This section seeks, among 11 crystals of four elements, a crystal whose formation energy equals -3.523 eV/atom to within 0.090 eV/atom, with each candidate calculated in turn using LDA as implemented in the unnamed code. For each of the candidates, the mean nearest-neighbour distance is known from previous calculations, as summarised in the table that follows.

```
candidate    structure  mean nearest-neighbour distance (Å)
Hf4W3MoSi8          Pm                                2.498
SnPbSeS             C2                                2.831
YScAl2O6            R3                                1.950
SiGe2SnO8         Cmm2                                1.834
TiRuPb2O6       P4/mmm                                2.090
Fe2CoNi5Pt4       Pmm2                                2.530
Mg8Te2Se3S3       P3m1                                2.502
Ti2Fe4SnC       P4/mmm                                2.394
TaPb2BiO6         I4/m                                2.127
Ga3InCu4O8        C2/m                                1.860
MnCoNiPt          Pmmm                                2.514
```

Earlier results for crystals of four elements show that those with a larger mean nearest-neighbour distance mostly have a higher formation energy, and this trend guides the choice of candidates.

1. The first crystal calculated is SnPbSeS, which gives -0.519 eV/atom.
2. Because the value exceeds the target, YScAl2O6 is tried next, since its mean nearest-neighbour distance of 1.950 Å is smaller. It returns -3.548 eV/atom.

This is accordingly the crystal that the search set out to find.